A sequence of runs with PBEsol in VASP 6.6.1 is carried out to identify the pressure at which the density of TiH2 (fluorite) equals 4.098 g/cm³ within 0.007 g/cm³. The settings considered here are restricted to 0, 2, 4 and 6 GPa.

The search is begun at 4 GPa, where 4.055 g/cm³ is found. It is known that pressure raises the density. With the current value too low, the calculation was therefore repeated at 6 GPa, which yielded 4.102 g/cm³. The result is therefore sufficiently close to the target of 4.098 g/cm³, and no further runs were needed. By interpolation between the runs, the target of exactly 4.098 g/cm³ is placed at about 5.83 GPa.